### Matching a desired Debye temperature across crystals of space group I-4m2

To find which of 10 crystals of space group I-4m2 reaches a Debye temperature of 285.79 K within 5.00 K, the candidates are calculated one after another with LAMMPS 22 Jul 2025 at the EAM level. Earlier calculations provide the mean nearest-neighbour distance for every candidate, as summarised below.

\begin{tabular}{lr}
\hline
candidate & mean nearest-neighbour distance (Å) \\
\hline
AlCuPt2 & 2.70 \\
CoNiPt2 & 2.62 \\
FeCoNi2 & 2.50 \\
CoNiCu2 & 2.52 \\
Ni2PdPt & 2.61 \\
CoNi2Cu & 2.51 \\
AlCu2Pt & 2.63 \\
FeCo2Ni & 2.51 \\
CoNi2Pd & 2.58 \\
FeCoPt2 & 2.62 \\
\hline
\end{tabular}

Earlier results for crystals of space group I-4m2 show that those with a larger mean nearest-neighbour distance mostly have a lower Debye temperature, and this trend guided the choice of candidates.

FeCo2Ni is taken as the first candidate and yields 383.71 K.

Too high a result leads next to CoNiPt2, whose mean nearest-neighbour distance of 2.62 Å is larger, and the calculation gives 273.29 K.

The linear estimate points to a mean nearest-neighbour distance of about 2.61 Å, and among the crystals still available Ni2PdPt, at 2.61 Å, lies closest. It gives 283.25 K.

This crystal is therefore the one that was sought, and the search ended there.